Which of these 10 crystals that contain zinc has a density of 5.57 g/cm³, within 0.10 g/cm³? We calculate the density for one candidate at a time, using PBEsol in VASP.

For every candidate, the mean atomic mass is known in advance:

| candidate | structure | mean atomic mass (u) |
|---|---|---|
| ZnGeN2 | Pmn2_1 | 42 |
| MnZnCdS3 | Imm2 | 55 |
| ZnCd2Hg2Se5 | Imm2 | 109 |
| Zn5Se4S | R3m | 67 |
| Zn2CdTe2S | Cm | 88 |
| GdZn2 | cubic Laves | 96 |
| Zn3Cd2Se4S | R3m | 77 |
| Zn3SnO4 | P3m1 | 47 |
| ZnHgSe2 | Cm | 106 |
| Li4ZnGeO4 | C2/m | 23 |

To choose well, we use what earlier results show for crystals that contain zinc, namely that a higher mean atomic mass mostly comes with a higher density.

The first candidate is Zn3Cd2Se4S, which gives 5.33 g/cm³. Since the result is too low, the next candidate should have a higher mean atomic mass. We take Zn2CdTe2S (88 u) and get 5.52 g/cm³. We have found our crystal, so the search is finished.